Calculations with PBE in VASP, carried out for one candidate at a time, are used to find which of 14 crystals that contain nitrogen has a mean nearest-neighbour distance of 2.2715 Å within 0.0200 Å.

For each candidate, the mean atomic mass is available in advance:

| candidate | structure | mean atomic mass (u) |
|---|---|---|
| HfWCN | R3m | 97.1 |
| InAlN2 | P-4m2 | 42.5 |
| AlInSb2N4 | P3m1 | 55.2 |
| BaSrH3NO6 | P-6 | 28.2 |
| Sc2AlN3 | C2/m | 26.5 |
| TiMoN2 | Pmma | 43.0 |
| Sr2ZrCN4 | C2/m | 41.8 |
| NbSiN2 | P3m1 | 37.3 |
| ZrHf6MoN4 | Imm2 | 109.5 |
| Hf2TaC2N | P-3m1 | 96.0 |
| Hf2Ti2CN3 | R-3m | 63.3 |
| Nb4As3N | C2 | 76.3 |
| In4AsN3 | P-43m | 72.0 |
| Ti2NbN3 | I4/mmm | 38.4 |

Among crystals that contain nitrogen, a higher mean atomic mass has in earlier results mostly gone together with a larger mean nearest-neighbour distance, and the selection follows this relation. The first candidate is Hf2Ti2CN3, with a mean nearest-neighbour distance of 2.2047 Å. A result below the target calls for a crystal with a higher mean atomic mass. The next candidate, In4AsN3 (72.0 u), gives 2.2826 Å. This crystal thus meets the target of 2.2715 Å within the tolerance and ends the search after two runs.